We searched for the biaxial strain in the (001) plane at which the density of W4Se5S3 (Pm) equals 8.44 g/cm³ to within 0.02 g/cm³. All runs used rev-vdW-DF2 as implemented in VASP. Runs can be performed at -1.6, -0.8, 0, +0.8 and +1.6 %, and at no other setting.

A first calculation at 0 % yielded 8.66 g/cm³. So far the result is too high. It is known that stretching a crystal usually lowers its density. The search therefore moves to +0.8 %. There the value is 8.55 g/cm³. Drawing a straight line through the last two results gives about +1.60 % for the target. The closest setting available, +1.6 %, gave 8.45 g/cm³. This lies within the tolerance of the target value. No further runs are needed.